Among 13 crystals that contain tellurium, I am looking for one with a mean nearest-neighbour distance of 2.7797 Å, within 0.0200 Å. I calculate the mean nearest-neighbour distance one candidate at a time with PET-OMat-S in UPET.

For every candidate I already have the mean atomic mass, given in this table.

| candidate | mean atomic mass (u) |
|---|---|
| ZrTe (Pnma) | 109.4 |
| MnCdTeSe (P3m1) | 93.5 |
| TaVTe8 (P422) | 125.3 |
| Zn6TeS5 (P3m1) | 56.7 |
| KInTe2 (I4/mcm) | 102.3 |
| Li2CrTe2 (P-4m2) | 64.2 |
| Al2TeS (P4/mmm) | 53.4 |
| Al2GaInTe3Se (Immm) | 87.5 |
| GaInTeSe (Ima2) | 97.8 |
| ScGe2SbTe2 (P4mm) | 94.5 |
| NiPdTe2Se2 (P2/m) | 96.4 |
| Bi4Te3 (R-3m) | 174.1 |
| Cd6TeSeS4 (P3m1) | 84.1 |

To choose the next candidate, I relied on earlier results for crystals that contain tellurium: in these, a higher mean atomic mass mostly comes with a larger mean nearest-neighbour distance.

1. Starting with ScGe2SbTe2, I get 2.9539 Å for the mean nearest-neighbour distance.
2. The value is above the target. I therefore chose Li2CrTe2, with its lower mean atomic mass of 64.2 u, and got 2.7601 Å.

This is the crystal I was looking for, so the search ends after two runs.